For MnCoSb2As2 (Pm), the pressure is varied until the lattice parameter b is within 0.01 Å of 3.07 Å. The runs use PET-OMat-S in UPET 0.3.1. Results can be obtained for 0, 4, 8, 12 and 16 GPa, and for no setting in between or beyond.

A first run at 12 GPa yields 2.98 Å. So far the result is too low. It is known that pressure usually shortens the lattice parameters. This points to 8 GPa as the next setting, and it gives 3.02 Å. A straight line through the last two runs reaches the target at about 3.0 GPa. The nearest available setting is 4 GPa, which gives 3.07 Å. This run is within the tolerance. No further settings are tried.